The question for Co2Ni2RuSi10 (R-3m) is at which biaxial strain in the (0001) plane its density reaches 5.044 g/cm³, within 0.007 g/cm³. We answer it with SevenNet-l3i5 calculations in SevenNet 0.13.0. Runs exist for -2, -1, 0, +1 and +2 % and for no other settings, so the question has to be answered on this grid.

We start at -1 % and obtain 5.122 g/cm³. As stretching a crystal usually lowers its density, and the present value is too high, the search moves towards 0 %. With this setting we obtain 5.086 g/cm³.

Drawing a straight line through the last two results, we expect the target near +1.2 %. We run the closest available setting, +1 %, and obtain 5.048 g/cm³. This result is close enough to the target of 5.044 g/cm³, and the search stops after three runs.